Which of the crystals of space group C2/m has the wanted maximum zone-centre phonon frequency without LO shift

Among 13 crystals of space group C2/m, we look for a maximum zone-centre phonon frequency without LO shift of 894.3 cm⁻¹ within 30.0 cm⁻¹. Candidates are run one after another, with MACE-MPA-0 in MACE.

The mean atomic mass of each candidate is already known:

```
candidate    mean atomic mass (u)
TiC3O8                      17.66
YAlO3                       32.78
SnPb3Te2Se2                144.18
Ni2Au                      104.79
Hf2TiWC4                    79.59
MgAs2O6                     30.02
Sc2AlIn2N5                  41.66
MnCoNi6                     58.25
CoCu4                       62.62
Sc5Ga2N7                    33.02
YNbO4                       40.97
FeNiRu2                     79.17
W2MoSi6                     70.24
```

Earlier results for crystals of space group C2/m show that a higher mean atomic mass mostly goes with a lower maximum zone-centre phonon frequency without LO shift. This guides the choice. The first candidate is TiC3O8. Its maximum zone-centre phonon frequency without LO shift comes out as 1070.7 cm⁻¹. Above target. YNbO4 has a higher mean atomic mass, 40.97 u, and gives 818.9 cm⁻¹. The linear estimate is a mean atomic mass of about 33.99 u. The closest remaining candidate is Sc5Ga2N7, at 33.02 u, which gives 610.3 cm⁻¹. The result for Sc5Ga2N7 moved away from the target, against the rule of thumb. So the mean atomic mass is not all that counts. We continue. Since the result is too low, the next candidate has a lower mean atomic mass: MgAs2O6, at 30.02 u, giving 912.6 cm⁻¹. That is the crystal we were after. The search ends.